For BN (zinc blende), we search for the strain along [110] under uniaxial stress that brings the lattice thermal conductivity at 300 K to 962.23 W/(m K). A result within 9.00 W/(m K) counts as a match. The method is PBEsol, and the program is VASP. The runs are limited to -2.4, -1.2, 0, +1.2 and +2.4 %.

The first result, at 0 %, is 881.39 W/(m K). This is below the target. We cannot yet tell which way to move. A second run at -1.2 % gives 931.91 W/(m K).

A straight line through the last two runs reaches the target at about -1.9 %. The nearest setting we can use is -2.4 %. It gives 961.84 W/(m K). So the target of 962.23 W/(m K) is met within the tolerance. It took three runs.